Which of the crystals of space group P-3m1 has the wanted maximum zone-centre phonon frequency without LO shift

Which of these 17 crystals of space group P-3m1 reaches a maximum zone-centre phonon frequency without LO shift of 1053 cm⁻¹ within 20 cm⁻¹? Running them in turn with PET-OMat-S in UPET.

Table of candidates with their known mean atomic mass:

| candidate | mean atomic mass (u) |
|---|---|
| CoPd2Si6 | 48.9 |
| Al6Co2RhIr3 | 79.9 |
| CoIr2Ru3 | 124.4 |
| InCuSn2 | 103.9 |
| Mn3CdTe4 | 98.5 |
| Al6Ni2Ru | 42.3 |
| Ni2Ag3 | 88.2 |
| Fe2Ni3 | 57.6 |
| AlSb2P3 | 60.6 |
| ScInBN3 | 35.4 |
| ZrWN2 | 75.8 |
| CaMn2Sb2 | 78.7 |
| In2Au9Sn | 176.8 |
| MgPb2SeS2 | 97.0 |
| CoCu5Sn6 | 90.7 |
| Cu5AuSn6 | 102.2 |
| CaCu2Sb2 | 82.1 |

Among crystals of space group P-3m1, earlier results link a higher mean atomic mass to a lower maximum zone-centre phonon frequency without LO shift in most cases. The choice follows this.

First candidate: CaCu2Sb2. Maximum zone-centre phonon frequency without LO shift: 195 cm⁻¹. Too low a result points to a lower mean atomic mass, and ScInBN3, at 35.4 u, is calculated next, yielding 1048 cm⁻¹. So this crystal meets the target of 1053 cm⁻¹. Search finished after two runs.